We are looking among 17 films with (100) faces for one with an electron affinity of 2.49 eV, give or take 0.20 eV. Each candidate is calculated separately with revTPSS in VASP. Before these calculations, the structures had been relaxed with r2SCAN.

Here is the band gap of each candidate, as found in earlier calculations.

| candidate | crystal structure | film | band gap (eV) |
|---|---|---|---|
| AlGa2Sb2As(100) | Imm2 | 8.6 Å | 0.560 |
| GaIn2SbAs2(100) | Imm2 | 8.6 Å | 1.070 |
| BPS4(100) | I-4 | 13.2 Å | 2.323 |
| SnO2(100) | rutile | 12.1 Å | 1.686 |
| ZrO2(100) | P4_2/nmc | 3.6 Å | 3.698 |
| SnPb2Te2Se(100) | Imm2 | 8.9 Å | 0.594 |
| Al2O3(100) | C2/m | 11.5 Å | 4.633 |
| Pb5SeS4(100) | C2/m | 6.2 Å | 0.784 |
| CdHgS2(100) | Pmn2_1 | 12.7 Å | 1.247 |
| CsCSN(100) | Pnma | 11.9 Å | 4.516 |
| Cd2SeS(100) | Pmn2_1 | 4.3 Å | 2.196 |
| GeSnO4(100) | P-42_1m | 9.2 Å | 1.879 |
| AlGa4Sb5(100) | Imm2 | 4.3 Å | 1.112 |
| Al4GaSb5(100) | Imm2 | 8.7 Å | 0.767 |
| HfSiO4(100) | P-42_1m | 4.5 Å | 5.189 |
| YOF(100) | P4/nmm | 9.5 Å | 3.814 |
| SiO2(100) | rutile | 4.2 Å | 5.012 |

Among films with (100) faces, a larger band gap has mostly gone with a smaller electron affinity in earlier results. That guides which candidate we try. For Al4GaSb5(100), the first candidate, the electron affinity is 4.10 eV. Too high, which points to a larger band gap. BPS4(100), at 2.323 eV, gives 3.32 eV. Fit a straight line to the last two results and the target falls at a band gap of roughly 3.979 eV. We take YOF(100), with 3.814 eV, and get 1.00 eV. Too low, which points to a smaller band gap. ZrO2(100), at 3.698 eV, gives 2.42 eV. The search stops with this crystal, since it is the one we were looking for.